The task is to find which of 15 crystals that contain germanium has a Debye temperature of 494.4 K, within 10.0 K. We shall calculate the Debye temperature with SevenNet-l3i5 in SevenNet 0.13.0, taking one candidate after another.

The mean atomic mass is already known for all the candidates. It is listed below.

```
candidate      structure  mean atomic mass (u)
VFeIrGe            F-43m                 92.91
ScGaSiGeO7            P1                 29.76
Si3Ge5Sn2          I-4m2                 68.48
Pt4SiGe           Pmc2_1                146.84
MgGeAs2           Pna2_1                 61.69
Zr3Hf3AlGe           R-3                113.59
GeSeS             P4/mbm                 61.22
VAlGe               Fdd2                 50.18
CsRbGeF6            P3m1                 45.00
ZrHfTiGeO8            P2                 43.18
Ru4Si3Ge              R3                 70.15
Cu2AgGe               Pm                 76.90
ZrPtGe      half-Heusler                119.64
MgZnSiGeP4           I-4                 39.29
ZnGe2O5             Cmcm                 36.33
```

Earlier results for crystals that contain germanium show that those with a higher mean atomic mass mostly have a lower Debye temperature. We use this to guide our choice. The search starts with ZrHfTiGeO8, for which we obtain 405.7 K. Since the value is too low, we look for a lower mean atomic mass. ZnGe2O5 has 36.33 u, and its result is 501.3 K. That falls within the tolerance, so the search among the crystals is complete.